To find where the volume per atom of Na2Se (antifluorite) equals 27.043 Å³ within 0.030 Å³, we vary the strain along [001] under uniaxial stress and calculate each setting with PBE in Quantum ESPRESSO. We compute this quantity only at -2, -1, 0, +1 and +2 %.

A first calculation at 0 % gives 26.884 Å³. The value so far is too low. Since stretching a crystal usually gives it more volume, the next run uses +2 %, which gives 27.170 Å³.

From a linear estimate, the target lies at about +1.1 %. The nearest setting we can use is +1 %, and it yields 27.026 Å³. The result meets the tolerance, and no further runs are needed.

The runs appear below in the sequence in which we performed them.

```
strain (%)	volume per atom (Å³)
0	26.884
2	27.170
1	27.026
```